Which of 10 crystals of two elements reaches a transverse speed of sound of 1.88 km/s, within 0.10 km/s? Candidates are calculated one after another with PBEsol in the unnamed plane-wave code. For each candidate, the mean nearest-neighbour distance is available from earlier calculations. The values are as follows.

| candidate | structure | mean nearest-neighbour distance (Å) |
|---|---|---|
| In2Cd | antifluorite | 2.9512 |
| ThSc | P4/mmm | 3.3508 |
| ThB12 | Fm-3m | 1.8229 |
| Ga2Ru | P4/mmm | 2.5278 |
| CuSn4 | Ccce | 2.7539 |
| ZnF2 | rutile | 2.0272 |
| Mn4N | Pm-3m | 1.9953 |
| NiSe2 | Pa-3 | 2.4142 |
| TiO2 | P3_121 | 1.8060 |
| RhRu | P4/mmm | 2.6557 |

For crystals of two elements, earlier results link a larger mean nearest-neighbour distance to a lower transverse speed of sound in most cases. This trend guides which candidate comes next.

1. The first candidate is RhRu, with a transverse speed of sound of 3.99 km/s.
2. ThSc follows, chosen for its larger mean nearest-neighbour distance of 3.3508 Å. Result: 1.88 km/s.

This is close enough to 1.88 km/s. The crystal sought has been found after two runs.